**Searching point defects in crystals that contain nitrogen for a wanted maximum gap near the Fermi level**

Question: which of these 12 point defects in crystals that contain nitrogen reaches a maximum gap near the Fermi level of 3.021 eV, within 0.100 eV? We answer it with r2SCAN in VASP, one candidate per run.

Here is the distance to the site's neighbours for each candidate, taken from earlier calculations.

```
candidate  crystal structure                      defect  mean distance to neighbours (Å)
Sc5AlN6                 P2/m  Se-doped, cell of 24 atoms                            2.458
YN                 rock salt   O-doped, cell of 32 atoms                            2.480
ScAlGaN3                P3m1  Hf-doped, cell of 24 atoms                            2.192
GaBN2                   P3m1  Sn-doped, cell of 48 atoms                            2.064
YSc5N6                  Pmmm  Ti-doped, cell of 24 atoms                            2.176
ScAlInN3                P3m1  Hg-doped, cell of 36 atoms                            2.251
Al6GaN7                  R3m                    4.17% Si                            1.793
Si5SnN8                   Pm   O-doped, cell of 28 atoms                            1.651
YGa2InN4                 I-4  Ca-doped, cell of 32 atoms                            2.325
Si5GeN8                  I-4                      20% In                            2.042
Al5InN6                 P31m  Zn-doped, cell of 36 atoms                            2.046
Si3Sn3N8                  Pm  Ge-doped, cell of 28 atoms                            1.889
```

Earlier results for point defects in crystals that contain nitrogen show a pattern. Those with a larger distance to the site's neighbours mostly have a smaller maximum gap near the Fermi level. This guides our choice.

First we calculate Hf-doped ScAlGaN3. Its maximum gap near the Fermi level is 1.611 eV.

This falls short. We try Al6GaN7 with 4.17% Si, with a smaller distance to the site's neighbours of 1.793 Å. It gives 3.048 eV.

This matches the target of 3.021 eV. The search ends here.